Among 15 crystals of three elements, we seek one whose entropy at 298 K is 57.8 J/(K·mol of atoms), within 1.0 J/(K·mol of atoms). Calculations with PET-OMAD-S in UPET check the candidates one at a time.

For each candidate, the mean nearest-neighbour distance comes from earlier calculations. They are listed here.

| candidate | mean nearest-neighbour distance (Å) |
|---|---|
| Li2GaPd (F-43m) | 2.60 |
| LiBeSb (P4/nmm) | 2.62 |
| SnSiO4 (I-4) | 1.69 |
| Ti4Be3Ru (Im-3m) | 2.57 |
| K4TeSe (P4/mmm) | 3.36 |
| NaRhO2 (R-3m) | 2.14 |
| NaScS2 (R-3m) | 2.64 |
| Ga4SbAs3 (I-42m) | 2.48 |
| GaB2Sb3 (P3m1) | 2.32 |
| InB2N3 (P3m1) | 1.62 |
| SrCaO2 (P4/mmm) | 2.48 |
| Cs3RbBr4 (Pm-3m) | 3.56 |
| InAlN2 (P3m1) | 1.98 |
| MgCd3Te4 (P-43m) | 2.80 |
| NbMo2B6 (R-3m) | 1.96 |

The choice follows a trend seen in earlier results for crystals of three elements. In these crystals, the entropy at 298 K mostly rises with the mean nearest-neighbour distance. A larger mean nearest-neighbour distance usually means a higher entropy at 298 K.

First up is NaScS2, with an entropy at 298 K of 27.8 J/(K·mol of atoms). To bring the value up, we need a larger mean nearest-neighbour distance. Cs3RbBr4 has 3.56 Å and gives 58.3 J/(K·mol of atoms). This is the crystal the search was looking for.